We want to find, among 13 single layers, one with an electron affinity of 3.597 eV, give or take 0.080 eV. Candidates are calculated one after another with r2SCAN+rVV10 in VASP 6.6.1. The geometries used here come from an earlier relaxation with PBEsol. The band gap of each candidate is already known from earlier calculations and is listed below.

```
candidate,band gap (eV)
ZrHf2S6,1.466
ZrHfS6,1.411
CdGeCl6,3.167
Bi2Sb4Se9,0.815
BiAsN2F2,2.812
B2CS,1.723
CdBr2,4.029
InS,2.361
GaS,2.868
ZnTe,1.272
HfSe2,0.830
ZrTi2S6,0.504
PbO,3.036
```

Among single layers, a larger band gap has mostly gone with a smaller electron affinity in earlier results. We use this to choose the next candidate.

We start with GaS, which gives 3.709 eV. The result is too high. Choosing a larger band gap, we take CdGeCl6, whose band gap is 3.167 eV, and get 4.889 eV. For CdGeCl6, the result moves away from the target, which the rule of thumb did not lead us to expect. Other factors besides the band gap must play a part, so the search goes on. Since the value is too high, a crystal with a larger band gap comes next. That is CdBr2, at 4.029 eV, and it yields 3.534 eV. That matches the target of 3.597 eV, and the search stops after three runs.